The question is which of 13 crystals of space group I-4 has an effective electron mass of 0.32 mₑ, within 0.03 mₑ. The effective electron mass is calculated with PBEsol in VASP, one candidate at a time.

The candidates and their band gap, as known from earlier calculations, are set out below.

| candidate | band gap (eV) |
|---|---|
| Li2AlGaTe4 | 1.7 |
| LiIn2AgSe4 | 0.8 |
| Al2AsPO8 | 4.6 |
| ZnAl2Te4 | 1.5 |
| AlInCu2Te4 | 0.5 |
| Al2GaInN4 | 2.1 |
| YHf2TaO8 | 3.8 |
| Zn5Te4Se | 1.2 |
| GaCuSiSe4 | 1.4 |
| In2HgSe4 | 0.5 |
| AlGaAu2S4 | 0.3 |
| Ga4As2PN | 0.4 |
| AlGaS5 | 2.0 |

For crystals of space group I-4, earlier calculations indicate that the effective electron mass is mostly larger where the band gap is larger. The search made use of this. The first candidate is Ga4As2PN, whose effective electron mass comes out as 0.06 mₑ. As the value is below the target, Zn5Te4Se is chosen next for its larger band gap of 1.2 eV, and it gives 0.08 mₑ. Since the value falls short of the target, the next candidate is Li2AlGaTe4, whose band gap is larger at 1.7 eV. Its result is 0.49 mₑ. A straight line through the last two results puts the target at a band gap of about 1.5 eV. Of the remaining candidates, ZnAl2Te4 comes closest with 1.5 eV, and it gives 0.32 mₑ. Its result meets the target of 0.32 mₑ within the tolerance, which identifies it as the crystal sought.